## Finding the biaxial strain in the (100) plane at which LiNiP2O7 (C2) reaches a target maximum atomic spin moment

We now ask at which biaxial strain in the (100) plane the maximum atomic spin moment of LiNiP2O7 (C2) reaches 0.957 μB, to within 0.005 μB, and we answer this with calculations using r2SCAN in the unnamed plane-wave code. In answering this, we are restricted to the settings at which a run can be made, namely -1.6, -0.8, 0, +0.8 and +1.6 %.

We begin at 0 %, where the calculation yields 0.979 μB. The value is above the target, but from one run alone we cannot tell in which direction to go. A second run at -1.6 % gives 0.941 μB. By a linear estimate from the last two runs, the target should lie at about -0.93 %. The run at -0.8 %, the nearest setting available, gives 0.957 μB. This meets the target of 0.957 μB within the tolerance, which brings the search to an end.